# Finding the biaxial strain in the (100) plane that gives V2H (I4_1/amd) a target in-plane stress

The study seeks the biaxial strain in the (100) plane at which V2H (I4_1/amd) has an in-plane stress of 6.19 GPa, within 0.70 GPa. We run PBE in VASP 6.6.1 to find it. Runs are available at -2, -1, +1 and +2 % and at no other setting.

Our first run uses +1 % and returns 3.29 GPa.

The value so far is too low. Since more stretching needs more tensile stress, the search moves to +2 %, which gives 6.34 GPa. The value is close enough to the target, so the search concludes after two runs.